This section determines, by r2SCAN calculations in the unnamed code, the strain along [0001] under uniaxial stress that brings the density of ScAl3O6 (R3) to 3.957 g/cm³ with a tolerance of 0.006 g/cm³. It should be borne in mind that the workflow permits runs at 0, +1.2, +2.4 and +3.6 % alone.

Run one is made at 0 % and gives 4.002 g/cm³. It is known that stretching a crystal usually lowers its density. With the present value too high, the search therefore moves to +1.2 %, which returns 3.971 g/cm³.

The change was in the right direction but too small. A run further along, at +2.4 %, gives 3.941 g/cm³. None of the available settings gives a result within tolerance. The nearest is +1.2 %, at 3.971 g/cm³. The target, 3.957 g/cm³, lies between the results for the neighbouring settings +1.2 % and +2.4 %, and a straight line between these reaches it at about +1.8 %.